# Searching crystals of space group C2 for a wanted mean nearest-neighbour distance

The goal is a mean nearest-neighbour distance of 1.983 Å, within 0.040 Å. The candidates are 16 crystals of space group C2. We compute them one by one using r2SCAN in VASP.

For each candidate, the mean atomic mass is already known. Here it is:

| candidate | mean atomic mass (u) |
|---|---|
| LuYTa2O8 | 62.8 |
| Si11Ge | 31.8 |
| Li4ZrTiO6 | 21.9 |
| ZnHgPbS3 | 94.9 |
| In2Cu2TeS3 | 72.6 |
| Al4N3F3 | 20.7 |
| Ta2AsPO10 | 44.8 |
| ZrTi3Si4Ge4 | 53.1 |
| TiHg4GeSe8 | 111.0 |
| WSnO5 | 54.6 |
| Ti2CuW3 | 118.5 |
| Cd2Ge2Bi2AsP | 111.7 |
| MgZn3C4N8 | 23.8 |
| Rb2NaTi2AgO6 | 41.1 |
| Zr3Ge3N8 | 43.1 |
| YSc4Al4GaN10 | 29.3 |

Here is a rule of thumb for crystals of space group C2. When the mean atomic mass is higher, the mean nearest-neighbour distance is mostly larger, too. Earlier results support this, and we use it to choose. We calculate Cd2Ge2Bi2AsP first and get 2.537 Å. The result is too high, so the next mean atomic mass should be lower. LuYTa2O8 has 62.8 u. It gives 1.962 Å. That is close enough to the target. This crystal is the one, and it took two runs to find.